The task is to find the strain along [010] under uniaxial stress at which TaNb3Co12 (Pmm2) has a mean nearest-neighbour distance of 2.4338 Å, within 0.0030 Å. Calculations with PBEsol in VASP provide the answer. For this task, you pick your runs from -3.6, -2.4, -1.2 and 0 % and from nothing else.

Run one uses 0 % and returns 2.4479 Å. So far the result is too high. We know that stretching a crystal usually moves its atoms apart. This tells us which side to search, and the next run uses -2.4 %, which gives 2.4151 Å. Drawing a straight line through the last two results puts the target near -1.0 %. The run at -1.2 %, the nearest setting, gives 2.4320 Å. The run at -1.2 % gives 2.4320 Å, close enough to 2.4338 Å. You stop here after three runs.